This part asks at which share of Sn replaced by Hf the formation energy of Sn4TeSe2S5 (Cm) comes to -0.2896 eV/atom, with a tolerance of 0.0600 eV/atom. To answer this, calculations were run with PBE in CP2K. Calculations can only be carried out at the following settings: 0, 25, 50, 75 and 100 %.

A first run is made at 50 %, and it gives -0.8367 eV/atom. Because the result is too low and the direction is not yet known, a second run is made at 25 %. This gives -0.5445 eV/atom. Drawing a straight line through the last two results puts the target at about 3 %. The closest available setting is 0 %, and there the value is -0.2741 eV/atom. This result is close enough to the target of -0.2896 eV/atom, and the search stops after three runs.